The target was an electron affinity of 3.847 eV, within 0.030 eV, among 11 films that contain aluminium. Each candidate was calculated separately with SCAN in VASP. Before these calculations, all structures had been relaxed using r2SCAN. The following table gives the band gap of the candidates, as found in earlier calculations.

| candidate | crystal structure | film | band gap (eV) |
|---|---|---|---|
| Al5As3P2(100) | I-4m2 | 7.9 Å | 1.5 |
| Al2O3(11-20) | R3m | 7.5 Å | 3.9 |
| TaAlO4(001) | P2/c | 7.3 Å | 3.4 |
| Al2Se3(010) | Cc | 6.7 Å | 2.5 |
| Al2InSb3(11-20) | P3m1 | 8.9 Å | 1.0 |
| AlP(110) | zinc blende | 5.8 Å | 0.7 |
| AlGa2Sb2As(11-20) | P3m1 | 8.5 Å | 0.9 |
| InAlN2(010) | Cm | 8.3 Å | 1.3 |
| Al3Ga2Sb5(100) | Imm2 | 8.7 Å | 0.9 |
| Al5AsP4(100) | Imm2 | 7.8 Å | 1.7 |
| GaAlAs2(100) | Pmn2_1 | 4.0 Å | 2.0 |

Among films that contain aluminium, a larger band gap had mostly gone with a smaller electron affinity in earlier results, and the candidates were chosen accordingly. The first candidate was Al2Se3(010), with an electron affinity of 3.608 eV. This was too low, so a crystal with a smaller band gap came next: GaAlAs2(100), with 2.0 eV. It gave 3.656 eV. Since the value was below the target, the search moved to a smaller band gap with Al5AsP4(100), at 1.7 eV, which gave 4.222 eV. The search was stopped at this point. Judged by the results and by the rule behind the search, the crystal sought should have had a band gap from 1.7 eV to 2.0 eV. None of the untried candidates lay within these bounds. The closest value recorded, 3.656 eV, belonged to GaAlAs2(100).